The exercise asked at which biaxial strain in the (001) plane the mean nearest-neighbour distance of ZrHfO4 (Pc) reached 2.0529 Å, within 0.0010 Å. Calculations with PET-OMAD-S in UPET 0.3.1 were used to answer it. Runs could be carried out only at -1.6, -0.8, 0, +0.8 and +1.6 %, so the search was restricted to these settings.

At 0 %, the first calculation gave 2.0593 Å. Given a value that was too high, and given that stretching a crystal usually moves its atoms apart, the search moved to -0.8 %. The calculation returned 2.0526 Å.

The value was within the tolerance of the target, which ended the search. Interpolating between the runs, exactly 2.0529 Å would have been reached at about -0.764 %.